Which of 12 crystals of space group Fm-3m has an elastic constant C11 of 183.64 GPa, within 7.00 GPa? We calculate the elastic constant C11 with PET-OMat-S in UPET 0.3.1, one candidate at a time.

Earlier calculations give the volume per atom of each candidate:

| candidate | volume per atom (Å³) |
|---|---|
| InAu6Sn | 19.363 |
| Zr2Ga6C | 16.619 |
| VCrCl2F6 | 13.243 |
| HfVF6 | 17.458 |
| Rb2TaCl6 | 30.441 |
| Cu7W | 12.632 |
| InCu6Sn | 14.400 |
| NbW7C8 | 10.604 |
| InAg6Sn | 19.208 |
| Cu6PtAs | 13.016 |
| Pd7W | 15.207 |
| K2NaWF6 | 16.643 |

For crystals of space group Fm-3m, a larger volume per atom mostly means a lower elastic constant C11. We use this to choose the next candidate.

For InAu6Sn, the first candidate, the elastic constant C11 is 99.39 GPa. Below the target. Next candidate: K2NaWF6, with a smaller volume per atom of 16.643 Å³. Result: 82.03 GPa. The result for K2NaWF6 moved away from the target. This goes against the rule of thumb. So volume per atom is not all that counts. The search goes on. Since the result is too low, we choose a crystal with a smaller volume per atom. This is VCrCl2F6, at 13.243 Å³. Its result is 135.33 GPa. The result is below the target. Next: a crystal with a smaller volume per atom, namely Cu7W (12.632 Å³). Result: 183.11 GPa. That matches the target. The search stops here.